## Density across crystals that contain carbon

Among 12 crystals that contain carbon, I searched for one with a density of 13.23 g/cm³, within 0.40 g/cm³. The calculations used PET-OMAD-S in UPET, one candidate per run. This table lists the known mean atomic mass of every candidate.

```
candidate           mean atomic mass (u)
Ta3NbC2 (C2/m)                     110.0
HfMoC (R3m)                         95.5
ScAl3C3 (P6_3/mmc)                  23.1
Y3TlC (Pm-3m)                       96.6
TaNb2V3C6 (P-6)                     49.3
Ta3CN2 (C2/m)                       97.1
Zr3Nb3CN5 (Cm)                      52.9
HfC (zinc blende)                   95.3
Si5C3 (Pmm2)                        22.1
Hf4SiC (Imma)                      125.7
CaMg3C8 (Immm)                      17.4
Zr3Hf2C5 (R-3m)                     69.1
```

Earlier results tell us something about crystals that contain carbon. When the mean atomic mass is higher, the density is mostly higher too. I relied on that.

The first candidate is CaMg3C8. Its density comes out as 2.11 g/cm³.

Too low, so I picked Ta3NbC2, whose mean atomic mass is higher at 110.0 u. Its result is 13.38 g/cm³.

That matches the target of 13.23 g/cm³. The search ends with this crystal, after two runs.